For Li2AgP (P6_3/mmc), the pressure that gives a lattice parameter c of 7.5253 Å, within 0.0100 Å, is sought with r2SCAN calculations in VASP 6.6.1. Only the settings 0, 1.5, 3 and 4.5 GPa are available for runs.

The search starts at 0 GPa and gets 7.6101 Å.
So far the result is too high, and pressure usually shortens the lattice parameters. The search therefore moves to 3 GPa: 7.4387 Å.
A linear estimate from the last two runs puts the target near 1.5 GPa. The closest setting, 1.5 GPa, yields 7.5220 Å.
The result lies within tolerance, and the search is complete after three runs.